### ZnTe (zinc blende): share of Zn replaced by Hg required for a target bulk modulus

The aim is the share of Zn replaced by Hg that brings the bulk modulus of ZnTe (zinc blende) to 49.3 GPa, within 0.6 GPa. Calculations with PET-OMAD-S in UPET answer this. Calculations are available only at 0, 25, 50, 75 and 100 %.

Starting at 100 %, the result is 37.5 GPa. The first run used an extreme setting and gave a value below the target, so only settings on one side remain. The next is 75 %, which gives 43.5 GPa. A straight line through the last two runs reaches the target at about 51 %. The nearest available setting, 50 %, gives 44.7 GPa. Since the last step fell short, the run at 25 %, further in the same direction, follows and gives 47.6 GPa. A linear estimate from the last two runs puts the target at about 10 %. The nearest setting available is 0 %, which gives 49.1 GPa. The target of 49.3 GPa is thus met within tolerance, after five runs.